## Ionisation energy across films that contain germanium

Target: an ionisation energy of 7.29 eV, within 0.10 eV. The candidates are 11 films that contain germanium. We run PBE calculations in SIESTA 5.4.2, one crystal after another. All calculations start from structures relaxed with PBEsol.

The band gap of every candidate is already known from earlier calculations. Here they are.

```
candidate          crystal structure              film  band gap (eV)
HfGeO4(100)                    I-4m2             7.7 Å            2.7
Si3GeSnC3(11-20)                 R3m             6.7 Å            0.2
MgTiAu2Ge2(11-20)                R3m             4.3 Å            0.2
Ge4Te2SeS(010)                    Cm            10.0 Å            0.7
Ge2Sn3C(11-20)                  P3m1             4.1 Å            0.4
MgGeO3(001)                     C2/c             7.6 Å            1.9
ZrGeO4(001)                   I4_1/a            10.5 Å            3.7
Si3GeSn2(100)                   Imm2   8.2 Å, H-capped            0.9
GeSnO4(010)                   P2_1/c             7.4 Å            1.0
CdCu2GeSe4(100)                I-42m            11.5 Å            0.7
Si2Ge3Sn(010)                   Imm2  18.2 Å, H-capped            0.6
```

Earlier results for films that contain germanium show a trend. Those with a larger band gap mostly have a higher ionisation energy. We use this to guide the choice. The first candidate is MgTiAu2Ge2(11-20). Its ionisation energy comes out as 4.41 eV. Since the value is too low, we look for a larger band gap. HfGeO4(100) has 2.7 eV. It gives 6.51 eV. From a linear estimate, the target sits at a band gap of about 3.6 eV. ZrGeO4(001) (3.7 eV) is the closest candidate left. We get 7.32 eV. The result is close enough to the target. So this crystal is the one we wanted.